**On the biaxial strain in the (11-20) plane required for a given minimum direct gap of Zn3BeS4 (P3m1)**

For Zn3BeS4 (P3m1), the biaxial strain in the (11-20) plane is sought at which the minimum direct gap comes to 3.253 eV, within 0.020 eV. Each run is a calculation with SCAN in GPAW 26.7.0. These calculations start from structures that had already been relaxed with r2SCAN. The set of settings at which calculations were possible is limited to -2, -1, 0, +1 and +2 %.

Calculated at +1 %, the value is 3.006 eV.

Being too low, the first value calls for a second run, since the appropriate direction cannot be inferred from one result. At 0 %, the value is 3.150 eV.

The last two results, joined by a straight line, indicate a setting of about −0.7 %. The next run uses the closest available value, −1 %, and gives 3.207 eV.

Drawing a straight line through the two most recent results suggests about −1.8 %. The run is therefore made at −2 %, the nearest available setting, and yields 3.253 eV.

The result is therefore within the tolerance, and the search concludes.